Search among crystals that contain sulfur for a given band gap

Which of 16 crystals that contain sulfur had a band gap of 2.70 eV, to within 0.10 eV, was determined by calculating one candidate at a time with PBE0 in VASP 6.6.1. The crystal structures had been relaxed beforehand with r2SCAN. Each candidate was listed with its mean atomic mass, which was known beforehand.

| candidate | structure | mean atomic mass (u) |
|---|---|---|
| Cu2HgGeS4 | I-42m | 66 |
| HfSnSe2S2 | C2 | 87 |
| ZnPb3SeS3 | Pm | 108 |
| Li2MgSnSe2S2 | Pc | 47 |
| ZnCd3Se2S2 | Pmm2 | 78 |
| Cd5HgSeS5 | P31m | 83 |
| CdHgSeS | Pmm2 | 106 |
| Sc2CdS4 | I-4 | 47 |
| CdHg2TeSeS | Imm2 | 125 |
| ScInAg2S4 | P2/m | 63 |
| Ge8Te3Se2S3 | C2/m | 76 |
| Zr2Hf2SeS7 | Cm | 70 |
| CdCu2GeS4 | Pmn2_1 | 55 |
| GaInAu2S4 | I-42m | 88 |
| ZnS | wurtzite | 49 |
| KTl2Bi3S6 | C2/m | 106 |

Earlier results for crystals that contain sulfur had shown that those with a higher mean atomic mass mostly had a smaller band gap. This guided the choice of candidates.

First, Sc2CdS4 was calculated, giving 4.17 eV.

This was too high, so a crystal with a higher mean atomic mass came next: ZnCd3Se2S2, with 78 u. It gave 2.55 eV.

Following a straight line through the two latest results, the target lay at a mean atomic mass of about 75 u. Ge8Te3Se2S3, at 76 u, was the nearest of those left and gave 0.93 eV.

With Ge8Te3Se2S3, the result went the wrong way despite the rule of thumb, which showed that the mean atomic mass alone did not settle the matter. The search was continued. A result that low called for a lower mean atomic mass. The next candidate, ZnS, with a mean atomic mass of 49 u, gave 4.14 eV.

The linear estimate from the last two results pointed to a mean atomic mass of about 61 u, and ScInAg2S4, whose mean atomic mass was 63 u, came closest of the remaining crystals. It gave 2.63 eV.

With this result, the crystal that had been sought was found after five runs.